### Screening crystals of four elements for a target transverse speed of sound

Which of the 11 crystals of four elements reaches a transverse speed of sound of 3.994 km/s, within 0.070 km/s? We answer this by calculating candidates one at a time with PBEsol in the unnamed code.

We start from the volume per atom of each candidate, which earlier calculations provide:

| candidate | structure | volume per atom (Å³) |
|---|---|---|
| NaLiNb2O6 | R3 | 11.9 |
| Mg2GeSnO6 | R3 | 10.4 |
| LaGa2Ag3O6 | C2/m | 13.8 |
| SrCaSn2O6 | Fm-3m | 13.2 |
| Al4Co2RhRu | I4/mmm | 12.2 |
| RbKNb2O6 | R3m | 13.1 |
| TiTaMoP3 | P3m1 | 14.8 |
| Zn3HgSeS3 | R3m | 21.4 |
| Mg2Ge2As3P | C2 | 23.9 |
| PdPtSiGe | Pmc2_1 | 15.4 |
| LaScBr4Cl2 | Pm | 29.1 |

Earlier results for crystals of four elements show that those with a larger volume per atom mostly have a lower transverse speed of sound. We use this to guide the choice of candidates.

1. A first run for Zn3HgSeS3 yields 2.190 km/s.
2. Too low. We therefore moved to a smaller volume per atom and took Mg2GeSnO6, with 10.4 Å³. It yields 4.045 km/s.

This crystal meets the target within the tolerance, so no further candidates were needed after two runs.